The aim here is to find the strain along [001] under uniaxial stress at which GaInN2 (P-4m2) attains a mean nearest-neighbour distance of 2.0186 Å, to within 0.0005 Å. The answer comes from calculations with PBEsol, run in Quantum ESPRESSO. Calculations are available only at the following settings: 0, +1.5, +3 and +4.5 %.

Starting at 0 % gives a value of 2.0153 Å. It is well established that stretching a crystal usually moves its atoms apart. As the current result was too low, the setting +3 % was the sensible next choice, and it returned 2.0203 Å. On a linear estimate from the last two runs, the target lies near +2.0 %. The nearest setting on offer is +1.5 %, with a result of 2.0176 Å. The target of 2.0186 Å lies between the results for +1.5 % and +3 %, two settings that sit next to each other, and both fall outside the tolerance. The better of them is +1.5 %, with 2.0176 Å. Were a setting between them available, linear interpolation indicates it would lie near +2.1 %.

The following table summarises each of these runs in turn, from the first to the last.

\begin{tabular}{lr}
\hline
strain (\%) & mean nearest-neighbour distance (Å) \\
\hline
0 & 2.0153 \\
3 & 2.0203 \\
1.5 & 2.0176 \\
\hline
\end{tabular}